**The minimum direct gap as a selection criterion for films with (100) faces**

Which of 13 films with (100) faces has a minimum direct gap of 1.9 eV, within 0.1 eV? The minimum direct gap is calculated for one candidate at a time with PBE in CP2K. Earlier calculations give the mean nearest-neighbour distance for every candidate, as the following table shows.

```
candidate,crystal structure,film,mean nearest-neighbour distance (Å)
HfO2(100),P4_2/nmc,16.0 Å,2.035
ZrHfTi2O8(100),Imm2,10.1 Å,1.921
ZrSe2(100),Pca2_1,10.0 Å,2.600
ScAl3O6(100),–,"12 Å, Sc at the surface",1.805
CaHfTeO2(100),I4mm,3.8 Å,2.210
RbO(100),Immm,12.5 Å,2.167
YTaO4(100),I-4m2,6.0 Å,1.971
Al3GaO6(100),–,"12 Å, Ga at the surface",1.807
NbNO(100),I4_1md,3.9 Å,1.938
SrTiO3(100),I4/mcm,5.5 Å,1.979
ZrSiO4(100),I-4m2,3.7 Å,1.775
Cd2HgTe2Se(100),I-4m2,4.6 Å,2.717
NbGaO4(100),Cmmm,6.5 Å,1.864
```

The choice of candidates is guided by a trend seen in earlier results for films with (100) faces: where the mean nearest-neighbour distance is larger, the minimum direct gap is mostly smaller.

1. We start with Al3GaO6(100). Its minimum direct gap comes out as 3.7 eV.
2. The value is too high. We move to a larger mean nearest-neighbour distance and take CaHfTeO2(100) (2.210 Å), which gives 1.7 eV.
3. A linear estimate from the last two results places the target near a mean nearest-neighbour distance of 2.170 Å. The closest remaining candidate is RbO(100), with 2.167 Å, which yields 0.8 eV.
4. This runs against the rule of thumb: the result for RbO(100) lies further from the target. The mean nearest-neighbour distance is therefore not the only thing that matters, and the search proceeds. Because the last result falls short of the target, ZrHfTi2O8(100) is taken next for its smaller mean nearest-neighbour distance of 1.921 Å. Its result is 1.7 eV.
5. Joining the last two results by a straight line gives a mean nearest-neighbour distance of roughly 1.866 Å for the target. The nearest candidate left is NbGaO4(100) (1.864 Å), and it gives 1.9 eV.

The result matches the target of 1.9 eV within the tolerance, and this crystal is the one sought. The search ends after five runs.